The question was which biaxial strain in the (001) plane brings the density of SiGeSn2O8 (Cmm2) to 6.173 g/cm³, give or take 0.010 g/cm³. I answered it with AM05 runs in SIESTA. The calculations can only be done at -1, 0, +1 and +2 %, so those are the values to pick from.

I began with a run at +1 %. It came out at 6.003 g/cm³. The value so far is too low. We know that stretching a crystal usually lowers its density. So I tried 0 % next. It gives 6.087 g/cm³. A linear estimate from the last two runs puts the target near -1.0 %. I used -1 %, the closest setting available. The result was 6.172 g/cm³. This lies within the tolerance of the target. The search took three runs.